The aim is to find the strain along [11-20] under uniaxial stress at which In2Se3 (P6_1) has a volume per atom of 28.63 Å³, within 0.02 Å³. Each run is a MACE-MPA-0+D3(BJ) calculation in MACE 0.3.16. The available settings are -2.4, -1.2, 0, +1.2 and +2.4 %, and no others can be run.

Starting at 0 %, the calculation gives 28.44 Å³. So far the result is too low. It is known that stretching a crystal usually gives it more volume. This points to +2.4 % as the next setting, which gives 28.67 Å³.

Between 0 % and +2.4 % the value passes the target. A run at +1.2 % in that range gives 28.55 Å³. No available setting meets the target. The neighbouring settings +1.2 % and +2.4 % give results on either side of 28.63 Å³, but both miss the tolerance. Closest is +2.4 %, at 28.67 Å³. Linear interpolation puts the target at about +2.0 %.

Below is a summary of all the runs, kept in the order in which they were done.

| strain (%) | volume per atom (Å³) |
|---|---|
| 0 | 28.44 |
| 2.4 | 28.67 |
| 1.2 | 28.55 |